Matching a required Young's modulus among crystals that contain tantalum

The search covers 16 crystals that contain tantalum for a Young's modulus of 531.97 GPa ± 10.00 GPa. Each candidate is calculated separately with PET-OMat-S in UPET.

Earlier calculations provide the following formation energies for the candidates.

| candidate | structure | formation energy (eV/atom) |
|---|---|---|
| TaNb5N6 | Pmm2 | -1.1582 |
| ScTaSn2 | Pmn2_1 | -0.0704 |
| Ta2GaFe3 | P6_3/mmc | -0.2703 |
| TaAl12 | Im-3 | -0.0704 |
| TaMnAlRh | F-43m | -0.5713 |
| Ta4Cr3RuN4 | I4mm | -0.7268 |
| Ti5TaSi2C4 | P-3m1 | -0.8474 |
| Ta5Nb2WC6 | Pm | -0.4731 |
| TiTaAl2 | P4/mmm | -0.3207 |
| Ti2Ta2CN | Cmmm | -0.8394 |
| Sc2TaNbRu4Si4 | Pm | -0.7621 |
| TaNb3N4 | P-6m2 | -1.0816 |
| TaCr5N6 | P-6m2 | -0.6157 |
| TiTa3Nb2C3 | Cm | -0.6016 |
| TaVP2 | P4/mmm | -0.4389 |
| TaCoCu | Imma | -0.0178 |

Earlier results for crystals that contain tantalum show that those with a higher formation energy mostly have a lower Young's modulus. This guides the choice of the next candidate. Starting with TaVP2, the calculated Young's modulus is 155.18 GPa. TaNb3N4 follows, chosen for its lower formation energy of -1.0816 eV/atom. Result: 450.78 GPa. To raise the value, TaNb5N6 (formation energy -1.1582 eV/atom, so lower) is tried: 525.72 GPa. With this result inside the tolerance, this crystal is the answer. The search ends.